# Screening crystals that contain molybdenum by their transverse speed of sound

The goal is a transverse speed of sound of 3.51 km/s, within 0.07 km/s, found among 10 crystals that contain molybdenum. The transverse speed of sound of each candidate is calculated in turn with PBE in the unnamed plane-wave code.

Earlier calculations give the volume per atom for each candidate:

```
candidate	volume per atom (Å³)
V2Mo (cubic Laves)	14.34
TaWMoN3 (R3)	10.48
HfMoN2 (P-3m1)	11.03
TiMoN2 (P6_3/mmc)	9.91
TiMo (Cmmm)	15.96
MoTeO6 (P4mm)	14.03
Mo3B (Cmcm)	13.26
WMo (Cmmm)	15.97
Zn3Mo (Cu3Au type)	14.41
TiMn2Mo (Heusler)	13.16
```

We can use a trend seen before in crystals that contain molybdenum: a larger volume per atom mostly comes with a lower transverse speed of sound. It points to the next candidate.

The first candidate is TaWMoN3. Its transverse speed of sound comes out at 3.74 km/s. The last result sits above the target. Next comes TiMn2Mo, with its larger volume per atom of 13.16 Å³, and it gives 3.68 km/s. The result is too high. We move to Mo3B, whose volume per atom is larger at 13.26 Å³, and get 3.49 km/s. That matches 3.51 km/s within the tolerance, so this is our crystal.